Finding a crystal with a set mean nearest-neighbour distance among crystals of three elements

Question: which of 10 crystals of three elements reaches a mean nearest-neighbour distance of 2.180 Å, within 0.040 Å? I compute candidates one by one using LDA in CP2K. Each candidate's mean atomic mass is known in advance. The table gives it.

| candidate | mean atomic mass (u) |
|---|---|
| ScAl2N3 (P3m1) | 23 |
| Ti2VSi3 (Amm2) | 38 |
| Zn3HgSe4 (R3m) | 89 |
| Si5GeC2 (Cm) | 30 |
| InCuI4 (P-3m1) | 114 |
| V2Ge2Te5 (P-3m1) | 98 |
| LaAgSb2 (P4/nmm) | 123 |
| Mg5ZnO6 (R3) | 24 |
| Sc6GaN7 (R-3m) | 31 |
| MgGeSe3 (R-3) | 67 |

I rely on a trend from earlier results for crystals of three elements: those whose mean atomic mass is higher mostly have a mean nearest-neighbour distance that is larger. I start with Ti2VSi3, which gives 2.557 Å. The result is above the target. Next is ScAl2N3, whose mean atomic mass is lower at 23 u. It gives 1.907 Å. Fitting a straight line to the last two results gives a mean atomic mass of about 29 u. The nearest candidate left is Si5GeC2, at 30 u, which gives 1.900 Å. The run for Si5GeC2 goes against the tendency. Other factors besides the mean atomic mass matter. Since the value falls short, I move to a higher mean atomic mass and choose Sc6GaN7 (31 u). The result is 2.195 Å. This is the crystal I was looking for, so the search ends here.